Runs with PET-MAD-S 1.6 in UPET were used to locate the pressure at which the lattice parameter c of CuGe3Te4 (Cmmm) equals 4.0678 Å to within 0.0080 Å. The set of possible settings is fixed: 0, 2, 4, 6 and 8 GPa.

The first run, at 2 GPa, gives 4.0866 Å. So far the value is too high. The next setting follows from the fact that pressure usually shortens the lattice parameters, which points to 6 GPa. Its result is 4.0136 Å. The results at 2 GPa and 6 GPa fall on either side of the target, so 4 GPa was chosen between them. It gives 4.0465 Å. The target of 4.0678 Å lies between the results for the neighbouring settings 2 GPa and 4 GPa, but neither is within the tolerance. The closer one is 2 GPa, at 4.0866 Å. A straight line between the two results reaches the target at about 2.9 GPa.